For ZnSiO3 (R32), which biaxial strain in the (0001) plane gives a density of 5.13 g/cm³, within 0.01 g/cm³? We answer this with calculations in SevenNet, using SevenNet-l3i5. A run may be requested at -1.5, -1, -0.5 and 0 %, but not at any other setting.

At 0 %, the starting point, the result is 5.10 g/cm³.

As things stand the result is too low. We know that stretching a crystal usually lowers its density, and this points towards −1 %. That setting gives 5.17 g/cm³.

The last two points, joined by a straight line, reach the target at about −0.43 %. The closest available setting, −0.5 %, gives 5.14 g/cm³.

Since this is close enough to 5.13 g/cm³, the search ends at this point.